Which of these 17 crystals that contain indium has a shear modulus of 39 GPa? We accept anything within 5 GPa and check candidates one by one with r2SCAN calculations in the unnamed plane-wave code.

Earlier calculations give us the volume per atom of every candidate, as listed here:

| candidate | structure | volume per atom (Å³) |
|---|---|---|
| Ga2In5Sb7 | R3m | 33.4 |
| Ga2In5As7 | R3m | 26.9 |
| GaIn2AsP2 | Cm | 24.6 |
| AlIn2AsP2 | Cm | 24.7 |
| Y3InN | Pm-3m | 22.3 |
| Sc4AlInN6 | Cmmm | 11.2 |
| ScIn3C3 | P6_3/mmc | 15.5 |
| InAu2Sn | P-6m2 | 22.5 |
| InAs | zinc blende | 28.5 |
| Ga2In5N7 | R3m | 14.4 |
| In4BiAs3 | P-43m | 30.8 |
| GaIn6Sb7 | R3 | 34.2 |
| In2Ag2S3O | Pm | 20.3 |
| LuIn3C3 | P6_3/mmc | 16.0 |
| In6SbAsP4 | C222 | 27.6 |
| Sc2InN3 | I4/mmm | 11.8 |
| In2BAsP2 | Cm | 21.0 |

Earlier results give a useful rule for crystals that contain indium: where the volume per atom is larger, the shear modulus is mostly lower. We let this guide the choice.

Our first choice is ScIn3C3, and we get 74 GPa.

The result exceeds the target, so a larger volume per atom is needed. Y3InN has 22.3 Å³ and gives 70 GPa.

Too high. In6SbAsP4, whose volume per atom is 27.6 Å³, is larger in volume per atom and gives 31 GPa.

A straight line through the two latest results crosses the target at a volume per atom of about 26.5 Å³. So we pick Ga2In5As7, with 26.9 Å³, and get 31 GPa.

As the result falls short of the target, AlIn2AsP2, with a smaller volume per atom of 24.7 Å³, is calculated next and gives 37 GPa.

That matches the target of 39 GPa, and we can stop after five runs.